### Adjustment of pressure to a target lattice parameter a in Ti2FeS4 (spinel)

The target is a lattice parameter a of 9.7193 Å for Ti2FeS4 (spinel), with a tolerance of 0.0100 Å. The pressure is varied between runs, each calculated with PET-OMat-S in UPET 0.3.1. At settings other than 0, 2, 4 and 6 GPa, no runs could be done.

A first run is made at 2 GPa. It gives 9.9351 Å. The current result is too high, and pressure usually shortens the lattice parameters. This fixes the side on which the next setting is chosen. At 4 GPa the calculation gives 9.7882 Å. The direction was correct, the step too small. Continuing to 6 GPa gives 9.7187 Å. The deviation from the target is now within the tolerance, and the search is concluded.